Crystals of four elements with a desired minimum direct gap

Using GPAW 26.7.0 with HSE06@PBE, we screen 10 crystals of four elements one by one for a minimum direct gap of 4.143 eV within 0.200 eV. Geometries come from an earlier relaxation with r2SCAN.

The table gives the known mean atomic mass of every candidate.

```
candidate            mean atomic mass (u)
Cs2Sn2Br3Cl3 (Pmm2)                  84.9
Sr2ZrSnO6 (I4/m)                     48.1
Ga2In2AsP3 (Pm)                      67.1
K2AgSbCl6 (Fm-3m)                    52.1
BaHf2SnO6 (P4/mmm)                   70.9
ZrSi2GeO8 (I-42m)                    29.0
AlGaIn2As4 (P-42m)                   78.3
Si2SnCO8 (Imm2)                      26.2
AlGa4InP6 (P3m1)                     50.5
Zn2SiGeN4 (P2_1)                     35.9
```

Guided by earlier results, in which crystals of four elements with a higher mean atomic mass mostly show a smaller minimum direct gap, the search proceeds accordingly.

The calculation begins with Ga2In2AsP3 and yields 0.959 eV.

To raise the result, the next candidate has a lower mean atomic mass: Zn2SiGeN4 at 35.9 u, yielding 4.183 eV.

This crystal is the one sought, and the search ends.